Using PBE in the unnamed plane-wave code, we look for a crystal with a mean nearest-neighbour distance of 2.634 Å, within 0.030 Å, among 13 crystals that contain germanium. The candidates are calculated one by one.

For every candidate, the mean atomic mass is known in advance. Here are the values:

```
candidate         mean atomic mass (u)
Cd4SiGeO8 (I-4)                  48.45
Ga4GeS8 (C2/m)                   46.77
Ge2Sn (C2/m)                     87.99
GeSn3Te4 (Pm-3m)                117.39
Ge5Sn7 (P3m1)                    99.51
MgGeP2 (Pna2_1)                  39.72
Si2Ge3Sn2C (Cm)                  65.44
CaMgGeSe3 (P-6)                  62.32
ZnGeP2 (I-42d)                   49.99
GeSnO4 (P2)                      42.56
Mo3Ge (Pm-3n)                    90.12
ZrSi4Ge4C (Imm2)                 50.61
Ge2SnC (P-6m2)                   69.00
```

Earlier results tell us something useful here: among crystals that contain germanium, the mean nearest-neighbour distance is mostly larger when the mean atomic mass is higher. The choice of candidates follows this trend. For GeSnO4, our first candidate, the calculation gives 1.825 Å. The value is too low, so we choose Ge5Sn7, which has a higher mean atomic mass of 99.51 u. The calculation gives 2.677 Å. Drawing a straight line through the last two points, we expect the target at a mean atomic mass of about 96.64 u. We pick Mo3Ge, whose mean atomic mass of 90.12 u is nearest, and get 2.552 Å. The search ends here without a hit. The rule that guided it, combined with what we computed, points to a mean atomic mass somewhere from 90.12 u to 99.51 u. There is no untried candidate in that interval, so we stop. For the record, the closest result was the one for Ge5Sn7, at 2.677 Å.